The question is at which biaxial strain in the (0001) plane the density of Ga4SbAs3 (R3m) reaches 5.553 g/cm³, within 0.010 g/cm³. I approached it with PBEsol calculations in VASP 6.6.1. Please keep in mind that only -2.4, -1.6, -0.8 and 0 % can be computed. Intermediate settings are not accessible.

At 0 %, the calculation gives 5.379 g/cm³. At this point the result is too low. It is known that stretching a crystal usually lowers its density, so the search moves to −1.6 %. This gives 5.512 g/cm³.

Linearly, the target would be reached at about −2.09 %. The nearest setting available is −2.4 %, and it yields 5.580 g/cm³. Neither −2.4 % nor −1.6 % gives a result within the tolerance, although the target of 5.553 g/cm³ lies between their results and the two are neighbouring settings. The search therefore ends with no match. The better of the two is −2.4 %, at 5.580 g/cm³, and a straight line between the results would meet the target near −2.08 %.